Using PBE in GPAW, candidates among 14 films that contain aluminium are calculated one by one until one has an ionisation energy within 0.040 eV of 5.701 eV.

For each candidate, earlier calculations provide the band gap:

| candidate | crystal structure | film | band gap (eV) |
|---|---|---|---|
| Al5B5As8P2(11-20) | – | 9 Å, P at the surface | 0.39 |
| AlB2P3(110) | Cmc2_1 | 10.3 Å | 1.13 |
| Al2Ga2InAs5(010) | Cm | 8.2 Å | 1.17 |
| Al4As3P(010) | Cm | 8.0 Å | 1.21 |
| AlInSbAs(11-20) | R3m | 6.5 Å | 0.24 |
| Al3SbAs2(010) | Imm2 | 18.8 Å | 0.61 |
| AlGaInSb3(11-20) | P3m1 | 4.5 Å | 1.16 |
| AlAuC2N4(010) | C2/m | 6.3 Å | 3.44 |
| Al3Ga2Sb5(010) | Cm | 4.4 Å | 1.24 |
| AlIn4P5(100) | I-4 | 9.3 Å | 1.06 |
| AlP(10-10) | wurtzite | 10.0 Å | 1.85 |
| AlSb(110) | zinc blende | 15.4 Å | 0.61 |
| Al2BAs3(11-20) | P3m1 | 3.8 Å | 1.58 |
| Al4GaAs5(100) | Imm2 | 8.1 Å | 1.20 |

For films that contain aluminium, earlier results suggest that a larger band gap mostly comes with a higher ionisation energy. The candidates are picked with this in mind.

1. Starting with AlInSbAs(11-20), the result is 4.932 eV.
2. The result lies below the target, so AlP(10-10), whose band gap is larger at 1.85 eV, is tried. It gives 5.704 eV.

Since this result meets the target within the tolerance, this crystal is the answer.